For Si3Ge3PbC (R3m), we want the pressure that gives a lattice parameter c of 9.47 Å within 0.01 Å. Calculations with r2SCAN in VASP settle this. Keep in mind that runs can be done only at 0, 1.5, 3 and 6 GPa.

Starting at 0 GPa, we get 9.57 Å.

The value so far is too high. Since pressure usually shortens the lattice parameters, the next run uses 1.5 GPa, which gives 9.52 Å.

From the last two runs, a linear estimate places the target at about 3.0 GPa. At 3 GPa, the nearest available setting, we obtain 9.47 Å.

The run at 3 GPa gives 9.47 Å, which meets the target of 9.47 Å. This took three runs.